At what strain along [11-20] under uniaxial stress does the minimum direct gap of Ge2Sb2Te5 (P-3m1) reach 0.43 eV, within 0.01 eV? We answer this with GLLB-SC calculations in GPAW 26.7.0. Before these calculations, the structures had been relaxed with rev-vdW-DF2. Only a fixed set of settings can be run: -1.5, -1, -0.5 and 0 %.

The first run, at -0.5 %, gives 0.51 eV. That is too high. One run does not tell us which way to go, so we try a second setting, -1 %. It gives 0.46 eV.

From the last two runs, a linear estimate puts the target at about -1.30 %. We take -1.5 %, the closest available. It gives 0.43 eV. This is close enough to the target of 0.43 eV, and we stop after three runs.